The question was at which biaxial strain in the (0001) plane the band gap of MoS2 (P6_3/mmc) reaches 0.694 eV, within 0.010 eV. I answered it with LDA (VWN) calculations in FLEUR MaX-R8.1. For the geometries, I used structures relaxed with PBE+D3(BJ). For the setting itself, the options are limited to 0, +1.2, +2.4 and +3.6 %.

Starting at +1.2 %, the calculation gave 0.664 eV. Since the value was too low and a single run gives no direction, I tried +2.4 % next and got 0.561 eV. Since the last step went the wrong way, I switched to 0 % on the other side and got 0.691 eV. Since that falls inside the tolerance, no further runs were needed. In total it took three runs.

All of the runs above are collected here in the order I ran them.

```
strain (%),band gap (eV)
1.2,0.664
2.4,0.561
0,0.691
```